### Progress on screening films that contain molybdenum by surface energy

Among 8 films that contain molybdenum, we are looking for a surface energy of 2.11 J/m², within 0.05 J/m², calculating one candidate after another with PET-MAD-S 1.6 in UPET 0.3.1. The table below collects the mean nearest-neighbour distance of each candidate, taken from earlier calculations.

```json
[
  {"candidate": "Ru3Mo(0001)", "crystal structure": "P6_3/mmc", "film": "8.6 Å", "mean nearest-neighbour distance (Å)": 2.55},
  {"candidate": "Ta3WMo2(110)", "crystal structure": "P4/mmm", "film": "9.0 Å", "mean nearest-neighbour distance (Å)": 2.70},
  {"candidate": "Ta2Mo(001)", "crystal structure": "Fmmm", "film": "20.4 Å", "mean nearest-neighbour distance (Å)": 2.71},
  {"candidate": "Ta2Mo5(101)", "crystal structure": "I4/mmm", "film": "9.4 Å", "mean nearest-neighbour distance (Å)": 2.63},
  {"candidate": "W5Mo(010)", "crystal structure": "Cmmm", "film": "8.9 Å", "mean nearest-neighbour distance (Å)": 2.67},
  {"candidate": "W3MoSi8(010)", "crystal structure": "Cmmm", "film": "3.9 Å", "mean nearest-neighbour distance (Å)": 2.50},
  {"candidate": "NbMoSi4(100)", "crystal structure": "Cmmm", "film": "9.2 Å", "mean nearest-neighbour distance (Å)": 2.58},
  {"candidate": "Pt2Mo(010)", "crystal structure": "Immm", "film": "7.9 Å", "mean nearest-neighbour distance (Å)": 2.70}
]
```

We lean on earlier results for films that contain molybdenum, in which a larger mean nearest-neighbour distance mostly goes together with a higher surface energy. The first candidate is Ta3WMo2(110), and it gives 2.95 J/m². To bring the value down to the target, we chose a crystal with a smaller mean nearest-neighbour distance, namely NbMoSi4(100) at 2.58 Å. The result is 2.14 J/m². With that, we have found the crystal we wanted, and no further candidates need checking.